# Finding a crystal with a chosen minimum direct gap among crystals that contain selenium

We look for a crystal among 15 crystals that contain selenium whose minimum direct gap is 2.241 eV, to within 0.090 eV. Each candidate is calculated in turn with HSE06@PBE, using GPAW. The geometries were taken from an earlier relaxation with PBE. Known values of the mean atomic mass for the candidates are collected in this table.

| candidate | structure | mean atomic mass (u) |
|---|---|---|
| Mg4TeSeS2 | P3m1 | 46 |
| MgSe | zinc blende | 52 |
| KAuSeO6 | P312 | 46 |
| Y2ZnSe4 | I-42m | 80 |
| Mg3Se2S | Imm2 | 44 |
| HfSe2 | P2_1/c | 112 |
| MgZnCd2Se4 | I-4 | 79 |
| MgSe | wurtzite | 52 |
| Pb8Te7Se | C2/m | 164 |
| SnSe2 | I-42d | 92 |
| Mg4ZnSe5 | I4/m | 56 |
| ZrHfSe4 | P4/nbm | 98 |
| ZnSe | zinc blende | 72 |
| MgZrSeC | P3m1 | 52 |
| Zn5CdSeS5 | P3m1 | 57 |

In earlier results for crystals that contain selenium, crystals with a higher mean atomic mass were mostly found to have a smaller minimum direct gap. This is taken into account when selecting the next candidate. For ZnSe, the first crystal calculated, the result is 2.113 eV. The result lies below the target. We therefore move to a lower mean atomic mass and calculate Zn5CdSeS5 (57 u), which yields 2.184 eV. Since this is within the tolerance of the target, no further crystals need to be examined.